The target is a mean nearest-neighbour distance of 1.8577 Å for TiSi2GeO8 (Immm), within 0.0030 Å, and the variable to adjust is the biaxial strain in the (100) plane. Each run was a calculation with rigid-ion Morse in LAMMPS 22 Jul 2025. In practice, runs were possible at the following settings and no others: -2, -1, 0, +1 and +2 %.

A first run was made at −2 %, and the result is 1.8038 Å. It is known that stretching a crystal usually moves its atoms apart. As the result up to this point was too low, this pointed towards −1 %, which gave 1.8250 Å. A linear estimate based on the last two runs gives about +0.5 %. The nearest available setting is +1 %, and there the result is 1.8490 Å. A linear estimate from the last two runs puts the target at roughly +1.7 %, so the next run was at +2 %, the closest setting available. It gives 1.8578 Å. Since this is within the tolerance, the search stopped at this point, having taken four runs.